The aim is to find the biaxial strain in the (001) plane that brings the density of AlGa3AsP3 (Cm) to 3.981 g/cm³, with a tolerance of 0.007 g/cm³. Runs were done with PET-OMat-S+D3(BJ) in UPET 0.3.1. The available settings are limited to 0, +1, +2 and +3 %.

The initial run was done at 0 % and yields 4.027 g/cm³. The value so far is too high. Since stretching a crystal usually lowers its density, the next run uses +2 %, which gives 3.931 g/cm³.

From a straight line through the two most recent results, the target should be met near +1.0 %. The run was made at +1 %, the nearest possible setting, giving 3.978 g/cm³. With this, the tolerance is satisfied and the search was stopped.